We have 11 crystals that contain cadmium to choose from. We want one with an elastic constant C11 of 51.06 GPa, give or take 5.00 GPa. Each candidate is calculated in turn with MACE-MPA-0 in MACE. We already know the mean nearest-neighbour distance of each candidate from earlier calculations:

```json
[
  {"candidate": "Mg2Cd2SO3", "structure": "P4/mmm", "mean nearest-neighbour distance (Å)": 2.26},
  {"candidate": "Cd2Bi2O7", "structure": "Fd-3m", "mean nearest-neighbour distance (Å)": 2.18},
  {"candidate": "CdCu2GeO4", "structure": "P-3m1", "mean nearest-neighbour distance (Å)": 1.91},
  {"candidate": "MgCd4S5", "structure": "R3m", "mean nearest-neighbour distance (Å)": 2.54},
  {"candidate": "MgZn2CdTe4", "structure": "P-4m2", "mean nearest-neighbour distance (Å)": 2.74},
  {"candidate": "Sc2CdSnO6", "structure": "P-6m2", "mean nearest-neighbour distance (Å)": 2.07},
  {"candidate": "CaBe6CdS8", "structure": "P-42m", "mean nearest-neighbour distance (Å)": 2.22},
  {"candidate": "CdCo", "structure": "P6/mmm", "mean nearest-neighbour distance (Å)": 2.63},
  {"candidate": "Cd5HgTe6", "structure": "P3m1", "mean nearest-neighbour distance (Å)": 2.88},
  {"candidate": "CdCoNiGe", "structure": "P4mm", "mean nearest-neighbour distance (Å)": 2.53},
  {"candidate": "Mn2CdFe4Pb", "structure": "R-3m", "mean nearest-neighbour distance (Å)": 2.65}
]
```

Earlier results for crystals that contain cadmium link the two properties the opposite way: a larger mean nearest-neighbour distance mostly comes with a lower elastic constant C11. This holds for crystals that contain cadmium, and we use it to guide the choice.

First up is Mn2CdFe4Pb, with an elastic constant C11 of 183.63 GPa. The result is too high. We move to a larger mean nearest-neighbour distance and take Cd5HgTe6 (2.88 Å). It gives 50.82 GPa. This is the crystal we were looking for.